I wanted to know at which share of Te replaced by S the density of MgCd3Te2Se2 (Pm) would come to 5.3 g/cm³, within 0.1 g/cm³. This was worked out with PBEsol calculations in GPAW. Calculations could be done only for the settings 0, 25, 50, 75 and 100 %, and no values between or beyond these were available.

The search began at 25 %, with a result of 5.1 g/cm³. The value was below the target. Since one run could not show the direction, a second run was made at 0 %, which gave 5.3 g/cm³. This was within the tolerance of the target, so the search ended.